## Locating a wanted density among crystals that contain oxygen

The task is to find, among 14 crystals that contain oxygen, the one with a density of 4.9 g/cm³ within 0.1 g/cm³. Calculations with MACE-MPA-0 in MACE treat the candidates one by one. The following table lists the mean atomic mass of each candidate, which is already known.

```
candidate          mean atomic mass (u)
BaSrCu2O4 (Amm2)                  52.00
InCuO (Aem2)                      64.79
ZrHf2GeO8 (I-42m)                 54.07
MgZn2O3 (Immm)                    33.84
LaY3O6 (Cm)                       50.16
CaZnO2 (P3m1)                     34.36
La2O3 (C2/m)                      65.16
Hf2TiGeO8 (C222)                  50.46
SrMnOsO4 (I4mm)                   56.68
SrV4Mn3O12 (Im-3)                 32.41
ZrNbGeO6 (P3m1)                   39.19
MgSnO3 (R3c)                      38.20
MgCd3O4 (Amm2)                    53.19
NbBiO4 (Cmmm)                     60.98
```

Among crystals that contain oxygen, a higher mean atomic mass mostly goes with a higher density, according to earlier results. The search uses this to choose candidates.

Starting with MgCd3O4, the search obtains 5.4 g/cm³.

Too high. A candidate with a lower mean atomic mass follows, namely LaY3O6 at 50.16 u, and yields 5.7 g/cm³.

With LaY3O6, the result drifts away from the target, so the rule based on the mean atomic mass does not hold here. Since the value lies above the target, the search picks ZrNbGeO6, whose mean atomic mass of 39.19 u is lower. It gives 5.6 g/cm³.

The value is too high, so SrV4Mn3O12, with a lower mean atomic mass of 32.41 u, comes next and gives 4.9 g/cm³.

With this match, the search concludes after four runs.